The task is to find, among 14 chlorine-doped crystals, a crystal with a change in volume per atom of 1.105 %, to within 0.200 %, calculating one candidate at a time with PBEsol in GPAW. Each candidate's distance to the site's neighbours is already known from earlier calculations, and the table below lists them:

```
candidate    crystal structure                      defect  mean distance to neighbours (Å)
Cd3Hg3Te4S2                 Pm  Cl-doped, cell of 24 atoms                            2.935
MoP                    WC type  Cl-doped, cell of 36 atoms                            2.471
ScAl2InO6                P-3m1  Cl-doped, cell of 40 atoms                            2.243
PbTe                 NiAs type  Cl-doped, cell of 32 atoms                            3.228
RbSn2AsBr2               P-6m2  Cl-doped, cell of 24 atoms                            3.211
CdSe               zinc blende  Cl-doped, cell of 32 atoms                            2.780
MgZn5O6                   P3m1  Cl-doped, cell of 36 atoms                            2.418
Cu2SeBr                    R3m  Cl-doped, cell of 28 atoms                            2.363
Sr4Se3S                   R-3m  Cl-doped, cell of 32 atoms                            3.114
SrLi4Se2Br2             P4/mmm  Cl-doped, cell of 36 atoms                            2.474
ZnCdSeS                   P3m1  Cl-doped, cell of 36 atoms                            2.658
Ge2N2O                  Cmc2_1  Cl-doped, cell of 30 atoms                            2.351
ZnCd5SeS5                   P2  Cl-doped, cell of 24 atoms                            2.727
Zr2Sn2Se3S5                 Cm  Cl-doped, cell of 24 atoms                            2.763
```

So, going by earlier results for chlorine-doped crystals, a larger distance to the site's neighbours mostly means a smaller change in volume per atom, and that is how the candidate is chosen.

First up is Cl-doped Zr2Sn2Se3S5, which gives 1.571 %. The value lies above the target. A crystal with a larger distance to the site's neighbours should help, so Cl-doped CdSe (2.780 Å) is next, giving 1.161 %. So this is the crystal we were looking for.